At which biaxial strain in the (0001) plane does the volume per atom of Mg4Te3Se (P3m1) come to 32.21 Å³, within 0.04 Å³? The search answers this with PBE calculations in GPAW. Calculations are available only at -1, -0.5, 0, +0.5 and +1 %.

The first run is at +0.5 %. It gives 32.57 Å³. A result that is too high calls for a change of setting. The change is chosen because stretching a crystal usually gives it more volume. -0.5 % is taken next. It yields 32.20 Å³. This is within the tolerance. The search ends here. An exact value of 32.21 Å³ corresponds to about -0.473 %, by interpolation between the runs.